### Selection of a crystal from crystals of three elements by its mean nearest-neighbour distance

Using LDA in VASP 6.6.1, we compute the mean nearest-neighbour distance of 17 crystals of three elements one by one until a candidate reaches 2.364 Å within 0.040 Å. All candidates come with a known mean atomic mass, given in the following table.

```
candidate	structure	mean atomic mass (u)
TaVC2	R-3m	64.0
GaAlAs2	P-4m2	61.6
NdB4C2	P4/mmm	30.2
Ni4SiGe3	P2_1/m	60.1
Pb5Te2S3	I4/mmm	138.7
Ag2AuSn3	Cmmm	128.1
Ta2NbC3	Ima2	81.8
Ga3InN4	Pm-3m	47.5
CoNi2Cu	Cmmm	60.0
Al3InC3	P-6m2	33.1
GaAlN2	P-6m2	31.2
HfW3Si5	Cm	96.7
CoNi3Si2	Pmc2_1	48.5
In3As2N	P3m1	84.7
CaHf2O5	Cmcm	59.6
Ga5PbP4	R3m	68.0
Mg5CdTe6	C2	83.3
```

We select candidates using earlier results for crystals of three elements, in which a higher mean atomic mass mostly accompanies a larger mean nearest-neighbour distance. The first candidate is Ta2NbC3, whose mean nearest-neighbour distance comes out at 2.143 Å. The value falls short of the target. We therefore choose HfW3Si5, whose mean atomic mass is higher at 96.7 u, and obtain 2.547 Å. From a straight line through the two most recent results, the target corresponds to a mean atomic mass of about 90.0 u. The closest remaining crystal is In3As2N (84.7 u), with a result of 2.377 Å. The crystal thus meets the target of 2.364 Å, and no further candidate is needed.